We looked for a crystal with a surface energy of 0.760 J/m², give or take 0.030 J/m², among 8 films that contain titanium. Candidates were calculated one by one with SevenNet-l3i5+D3(BJ) in SevenNet 0.13.0. Earlier calculations give the mean nearest-neighbour distance of each candidate, listed below.

```
candidate        crystal structure    film  mean nearest-neighbour distance (Å)
Ti2GeSnO8(001)                Immm   9.8 Å                                1.900
ZrTiO4(100)                   P2_1   9.9 Å                                1.956
MgTi2O5(001)                  Cmcm   4.9 Å                                1.821
MgTiO3(001)                   C2/m  19.1 Å                                1.906
TiO2(110)                   rutile  13.0 Å                                1.874
HfTiO4(001)                   P2_1  15.2 Å                                1.937
MgHfTiO5(100)                 C2/m  10.0 Å                                1.915
Ca2Ti2MnO8(110)               C2/m  15.6 Å                                1.947
```

For films that contain titanium, earlier results point to a rule: a larger mean nearest-neighbour distance usually means a higher surface energy. That guides the choice of candidates.

Starting with Ti2GeSnO8(001), we get 0.929 J/m².

The result is above the target, so the next candidate should have a smaller mean nearest-neighbour distance. TiO2(110), with 1.874 Å, comes out at 0.772 J/m².

This crystal is the one we were after, and the search ends.